We sought the strain along [110] under uniaxial stress at which the density of BaZr2PbO6 (P4/mmm) reaches 7.25 g/cm³, within 0.01 g/cm³, using PET-OMAD-S calculations in UPET. Within this study, runs can be made at -4.5, -3, -1.5 and 0 % and at no other setting.

At -3 %, the initial calculation yields 7.27 g/cm³.

At this stage the result was too high. It is known that stretching a crystal usually lowers its density, so 0 % was chosen next, giving 7.18 g/cm³.

With the target bracketed by -3 % and 0 %, a run at the intermediate setting -1.5 % yields 7.22 g/cm³.

The search ended without a match. Although the target of 7.25 g/cm³ falls between the results for -3 % and -1.5 %, which are adjacent settings, both lie outside the tolerance. Of the two, -3 % comes closest (7.27 g/cm³). A straight line between them reaches the target at roughly -2.4 %.